The question was which of 8 films that contain oxygen had an ionisation energy of 6.556 eV, within 0.050 eV. We calculated the ionisation energy one candidate at a time, with TM in VASP. The crystal structures had been relaxed with HSE06 before these calculations.

We started from earlier results. The table gives the band gap for each candidate.

```
candidate	crystal structure	film	band gap (eV)
CaSnO3(10-11)	R-3	4.5 Å	1.8
SrTa2O6(10-11)	P-31m	10.4 Å	4.3
GaBiTeO6(11-20)	P312	7.8 Å	2.3
NbGaO4(001)	P2/c	4.9 Å	2.9
Ga2O3(010)	Pbcn	7.5 Å	1.2
HfO2(110)	P2_1/c	10.8 Å	2.8
ZnSiO3(11-20)	R-3	9.5 Å	3.0
ScZrTaO6(100)	P4_2nm	7.2 Å	3.5
```

The choice followed earlier results for films that contain oxygen. In these, the ionisation energy was mostly higher where the band gap was larger. A first calculation on ScZrTaO6(100) gave an ionisation energy of 7.531 eV. The result was above the target. We chose GaBiTeO6(11-20), whose band gap was smaller at 2.3 eV. It gave 6.973 eV. Fitting a straight line to the last two results gave a band gap of about 1.4 eV. The next run was on Ga2O3(010), with 1.2 eV. The value was 6.588 eV. That was within the tolerance, so this crystal was the one sought. No more crystals were tried.